For Al2SbP (R3m), we search for the pressure that yields a change in volume per atom of -9.56 %, allowing a deviation of 0.30 %. Each trial is a calculation with PBEsol in the unnamed code. A run is possible at each of 2, 4, 6 and 8 GPa, and these are the only settings we can use.

The search opens with a run at 2 GPa, and the result is -2.82 %.

With the first setting at the end of the range giving a value that is too high, there is only one direction left in which to look. The search therefore continues with 6 GPa, which yields -7.48 %.

A linear estimate from the last two runs places the target at roughly 7.8 GPa, so the next run is at the nearest available setting, 8 GPa. It gives -9.45 %.

This meets the target of -9.56 % within the tolerance, and so the search is finished.